We wish to determine the biaxial strain in the (010) plane for which Si3GeSn4 (Pmm2) has an in-plane stress of 2.188 GPa, allowing a tolerance of 0.300 GPa. Each trial is a calculation with PBE, carried out in VASP. Only the settings -2.4, -1.2, +1.2 and +2.4 % may be used for runs. Intermediate values are not accessible.

Starting at -2.4 %, we obtain -2.676 GPa. We know from physics that more stretching needs more tensile stress. With the present value too low, the appropriate next setting is -1.2 %, and the calculation there gives -1.338 GPa.

From a linear estimate based on the last two runs, the target should be reached at about +2.0 %. The run at +2.4 %, the nearest possible setting, gives 2.386 GPa. This agrees with the target within the tolerance, and the search concludes.